At which biaxial strain in the (11-20) plane does the volume per atom of LiF (wurtzite) come to 10.66 Å³, within a tolerance of 0.02 Å³? To answer this, a series of WC calculations was run in GPAW. Calculations are available only at -2, -1, 0, +1 and +2 %, so the answer can be given only in terms of these settings.

At 0 %, the initial run produces 10.45 Å³. The value obtained so far is too low, and since stretching a crystal usually gives it more volume, the next run was placed at +1 %, which gave 10.55 Å³.

The last two runs, joined by a straight line, suggest that the target lies at about +2.1 %. The next run therefore uses +2 %, the nearest setting available, and gives 10.65 Å³. This lies within the tolerance of the target, and the search therefore ends here.

The runs described above are collected in the table below, in the order in which they were carried out.

```
strain (%)  volume per atom (Å³)
0                          10.45
1                          10.55
2                          10.65
```